### Density of states near the Fermi level across films that contain tantalum: search for a target value

Goal: among 9 films that contain tantalum, find one with a density of states near the Fermi level of 0.798 states/eV per atom within 0.020 states/eV per atom. Each candidate is calculated in turn with PBE using the unnamed code. Each candidate's mean nearest-neighbour distance, known from earlier calculations, is shown in the table.

| candidate | crystal structure | film | mean nearest-neighbour distance (Å) |
|---|---|---|---|
| Ta3Mo3N4(110) | P4mm | 4.3 Å | 2.11 |
| TiTaC2(11-20) | R-3m | 6.2 Å | 2.09 |
| Ta3Nb3Ge2C4(10-10) | – | 8 Å, Ge at the surface | 2.29 |
| HfTaNb2N4(11-20) | P3m1 | 6.0 Å | 2.08 |
| TaW2N3(11-20) | P-6m2 | 8.7 Å | 2.13 |
| TaIr3(111) | Cu3Au type | 9.1 Å | 2.67 |
| TaMn(100) | Cmmm | 9.6 Å | 2.55 |
| TaMoCN(11-20) | P3m1 | 5.9 Å | 2.07 |
| ZrTa3C4(010) | P2_1/m | 6.4 Å | 2.12 |

Earlier results for films that contain tantalum show that those with a larger mean nearest-neighbour distance mostly have a higher density of states near the Fermi level. This guides the choice.

Starting with TaMoCN(11-20) gives 0.426 states/eV per atom. Since the result falls short of the target, TaMn(100) follows, with a larger mean nearest-neighbour distance of 2.55 Å, and yields 0.841 states/eV per atom. That is too high, so a crystal with a smaller mean nearest-neighbour distance is next: Ta3Nb3Ge2C4(10-10), whose mean nearest-neighbour distance is 2.29 Å. It gives 0.795 states/eV per atom. This crystal is the one sought, matching 0.798 states/eV per atom. The search ends after three runs.